## Setting the volume per atom of MgSe (rock salt) by uniaxial strain along z

At which uniaxial strain along z does the volume per atom of MgSe (rock salt) reach 20.56 Å³, within 0.02 Å³? Calculations with r2SCAN in the unnamed plane-wave code answer this question. At present, runs can be set up at -1.5, 0, +0.42 and +0.85 % only.

The first run, at 0 %, gives 20.48 Å³. It is known that stretching a crystal usually gives it more volume. As the current value is too low, the next setting is +0.42 %, and it gives 20.57 Å³. The target of 20.56 Å³ is met within the tolerance, and no further runs are needed. By interpolation, the value of exactly 20.56 Å³ corresponds to about +0.373 %.